This section describes a search over 11 zirconium vacancies. The target is a defect formation energy of 14.991 eV, with a tolerance of 0.500 eV, and each defect formation energy is computed with PET-OMat-S in UPET 0.3.1, one candidate at a time. The table below gives the outward shift of the neighbours for each candidate, taken from earlier calculations.

| candidate | crystal structure | defect | mean outward shift of neighbours (Å) |
|---|---|---|---|
| ZrTi3C3N | R3m | Zr vacancy, cell of 31 atoms | 0.08 |
| Zr3Ta2C5 | R-3m | Zr vacancy (site 2 of 2), cell of 29 atoms | 0.06 |
| ZrNbCN | R3m | Zr vacancy, cell of 27 atoms | 0.06 |
| Zr2Hf2CN3 | R-3m | Zr vacancy, cell of 31 atoms | 0.09 |
| ZrTi2N3 | I4/mmm | Zr vacancy, cell of 29 atoms | 0.07 |
| ZrHf2MoPb2 | Immm | Zr vacancy, cell of 35 atoms | -0.08 |
| Ba2ZrSnO6 | P4/mmm | Zr vacancy, cell of 39 atoms | 0.12 |
| Zr5Al2C3 | R-3m | Zr vacancy (site 1 of 3), cell of 29 atoms | 0.13 |
| Zr6P2O | C2/m | Zr vacancy (15-fold site), cell of 26 atoms | 0.06 |
| ZrHfC2 | P4/mmm | Zr vacancy, cell of 31 atoms | 0.11 |
| ZrHfSi2O8 | I-4 | Zr vacancy, cell of 59 atoms | 0.20 |

Earlier results for zirconium vacancies show that those with a larger outward shift of the neighbours mostly also have a higher defect formation energy. We used this to guide the choice of candidates.

First we calculate the Zr vacancy in ZrNbCN and obtain 4.168 eV. To bring the value up, we take the Zr vacancy in ZrHfSi2O8, which has a larger outward shift of the neighbours (0.20 Å). This gives 15.879 eV. To bring the value down, we take the Zr vacancy in Zr5Al2C3, which has a smaller outward shift of the neighbours (0.13 Å). This gives 7.092 eV. The search is stopped at this point. Taken together, the results and the search rule place the outward shift of the neighbours of the wanted crystal between 0.13 Å and 0.20 Å, with 14.991 eV as the aim. No untried candidate has an outward shift of the neighbours inside that interval. The nearest value we obtained was 15.879 eV, for the Zr vacancy in ZrHfSi2O8.